Matching a wanted minimum direct gap among crystals that contain gallium

Among 11 crystals that contain gallium, we look for one whose minimum direct gap is 0.6 eV, give or take 0.1 eV, using PBE+D4 in CP2K to calculate one candidate after another.

The mean atomic mass of every candidate is already known and listed below.

| candidate | structure | mean atomic mass (u) |
|---|---|---|
| Ga2AsP | R3m | 61.3 |
| GaInN2 | P3m1 | 53.1 |
| GaInSe2 | R3m | 85.6 |
| GaInSe2 | P-6m2 | 85.6 |
| Al3Ga4As6P | R3m | 60.0 |
| LiGaO2 | P6_3/mmc | 27.2 |
| GaAlSb2 | P-4m2 | 85.1 |
| AlGaCl6 | C2 | 38.7 |
| AlGa2InAs4 | R3m | 72.6 |
| GaAgO2 | P6_3/mmc | 52.4 |
| GaSe | P6_3/mmc | 74.3 |

Earlier results for crystals that contain gallium show that those with a higher mean atomic mass mostly have a smaller minimum direct gap. This guides the choice of the next candidate.

We begin with LiGaO2. Its minimum direct gap comes out as 2.8 eV. Since the result is too high, the search turns to Al3Ga4As6P, whose mean atomic mass is higher at 60.0 u. Its result is 0.8 eV. A straight-line estimate from the last two runs calls for a mean atomic mass of around 63.3 u. Next comes Ga2AsP, the nearest remaining candidate at 61.3 u, which gives 0.9 eV. Contrary to the rule of thumb, Ga2AsP lands further from the target, a sign that mean atomic mass alone does not decide the outcome. We go on. Since the result is too high, the search turns to GaSe, whose mean atomic mass is higher at 74.3 u. Its result is 0.8 eV. The value is above the target, so the next choice is GaAlSb2, with a higher mean atomic mass of 85.1 u, and it gives 0.6 eV. That is close enough to the target to end the search, after five runs, with this crystal.